# Search over pressure for a target volume per atom of AlN (wurtzite)

The aim was to find the pressure at which the volume per atom of AlN (wurtzite) reached 10.342 Å³, within 0.010 Å³. This was determined by calculations with MEAM in LAMMPS 22 Jul 2025. Runs were possible only at the following settings: 0, 1.5, 3, 4.5 and 6 GPa.

At 0 GPa, the initial calculation yielded 10.441 Å³. The current value was too high, and because pressure lowers the volume per atom, the search turned to the side this implied. At 3 GPa the result was 10.313 Å³.

Since the target fell between the values at 0 GPa and 3 GPa, an intermediate setting, 1.5 GPa, was chosen next. The result was 10.375 Å³. The target of 10.342 Å³ lay between the results for the neighbouring settings 1.5 GPa and 3 GPa, but neither came within the tolerance. The closer of the two was 3 GPa, with 10.313 Å³. A straight-line interpolation between the two results placed the target at about 2.3 GPa.